## Screening crystals of two elements by bulk modulus

I searched 14 crystals of two elements for a bulk modulus of 59.9 GPa, allowing 8.0 GPa. The calculations were made with MACE-MPA-0 in MACE, one candidate after another. The table below lists the volume per atom of each candidate, as known from earlier calculations.

```
candidate   structure  volume per atom (Å³)
MnW         CsCl type                 13.29
Ni3Cu5             Cm                 11.55
BiSb           P2_1/m                 34.91
YGa3       Cu3Au type                 19.65
WMo         CsCl type                 15.84
TaAg3      Cu3Au type                 18.15
NaBr        rock salt                 27.59
LiZn7           P-6m2                 14.70
Cr7Mo6           R-3m                 13.68
Nb2Hg        P6_3/mmc                 18.78
AgW4           I4/mmm                 16.36
SnS2            Fd-3m                 23.85
Mn3Ga4           Immm                 14.44
CuPt8          I4/mmm                 15.27
```

For crystals of two elements, earlier results indicate that the bulk modulus is mostly lower where the volume per atom is larger. The choice of candidates followed this.

1. Starting with AgW4, I obtained a bulk modulus of 221.7 GPa.
2. As the value was too high, I moved to NaBr, whose volume per atom of 27.59 Å³ is larger. It gave 18.7 GPa.
3. A straight line through the last two results puts the target at a volume per atom of about 25.31 Å³. Of the candidates left, SnS2 comes nearest, at 23.85 Å³, and it gave 41.6 GPa.
4. From a linear estimate through the last two results, a volume per atom of about 20.86 Å³ would be needed. The nearest candidate left was YGa3, at 19.65 Å³, giving 62.5 GPa.

That result identifies the crystal I was looking for, and no further candidates were examined.